This record addresses the following question: at which pressure does the band gap of Al3Ga3WO12 (R3) reach 3.077 eV, within 0.006 eV? The answer is determined by calculations with PBE in CP2K 2026.2. The search is restricted to the computed settings, namely 0, 3, 6 and 9 GPa.

A first calculation at 0 GPa gives 3.031 eV.

A value that is too low at the outermost setting leaves only one direction open. This was the outcome of the first run, and the search continued with 3 GPa, which gave 3.077 eV. This is within the tolerance, and the search ends here.